To find the share of Pd replaced by Pt that gives Pd4SiGe3 (I4mm) a volume per atom of 15.123 Å³ within 0.020 Å³, I ran a series of PET-OMAD-S calculations with UPET. Only a fixed set of settings could be run, namely 0, 25, 50, 75 and 100 %.

A first run at 100 % resulted in 15.439 Å³. Since the first result, taken at the outermost setting, was too high, only one direction was left to explore. The next run used 50 % and returned 15.278 Å³.

A linear estimate from the last two results puts the target near 2 %. I used the closest available setting, 0 %, which gave 15.026 Å³. A straight line through the last two runs reaches the target at about 19 %. The nearest available setting is 25 %, and it gave 15.127 Å³. With this value inside the tolerance, I ended the search, having made four runs.